One at a time, candidates from 11 crystals that contain magnesium are calculated with PBEsol in Quantum ESPRESSO until one shows a minimum direct gap of 1.57 eV, within 0.10 eV.

For each candidate the volume per atom is already known from earlier work of this kind and appears in the table that follows.

```
candidate	structure	volume per atom (Å³)
Li2MgGeSe4	I-42m	23.668
MgZn2CdSe4	Pm	24.652
Mg3ZnSeS3	Pmm2	22.443
Mg4TeSe2S	Cm	26.756
MgH2	Pa-3	9.099
MgZn3Hg2Te6	Cm	30.988
Li2Mg2PN	R3m	13.836
MgPb2Se3	P-3m1	25.684
KYMgN2	P-4m2	21.169
Mg2HfTiO6	R3	10.738
MgI2	P6_3/mmc	40.283
```

Among crystals that contain magnesium, a larger volume per atom has mostly gone together with a smaller minimum direct gap in earlier results, and the choice of candidates follows this trend.

The calculation for the first candidate, MgZn3Hg2Te6, yields 0.38 eV. Since the value is too low, KYMgN2 is chosen next for its smaller volume per atom of 21.169 Å³. It yields 1.55 eV. The result agrees with 1.57 eV within the tolerance, which identifies this crystal as the one sought.